### Finding the share of As replaced by P at which GaAs (zinc blende) has a given transverse speed of sound

Exercise: at which share of As replaced by P does the transverse speed of sound of GaAs (zinc blende) reach 3.339 km/s, within 0.040 km/s? We answer this with calculations using PBEsol in VASP 6.6.1. Only the following settings can be computed: 0, 25, 50, 75 and 100 %.

At 100 %, the first calculation gives 3.573 km/s.

Since the first run sits at the end of the range and gives a value that is too high, only one direction is open. We try 75 %. This gives 3.359 km/s.

This meets the target of 3.339 km/s within the tolerance. The search took two runs.